Search over strain along [0001] under uniaxial stress for the target band gap of ScAl2InO6 (R3)

This search looks for the strain along [0001] under uniaxial stress at which the band gap of ScAl2InO6 (R3) comes to 3.22 eV, within 0.02 eV, using WC in SIESTA. All calculations use structures relaxed beforehand with PBE. For this question, the workflow performs runs at -4.5, -3, -1.5 and 0 % and at no intermediate setting.

We start at -3 % and obtain 3.07 eV. Too low, and with only one run the right direction is unclear, so we probe -4.5 %, which returns 2.92 eV.

A straight line through the last two runs reaches the target at about -1.5 %. The nearest available setting is -1.5 %, which gives 3.21 eV. With 3.21 eV at -1.5 %, the result falls within tolerance, and the search stops after three runs.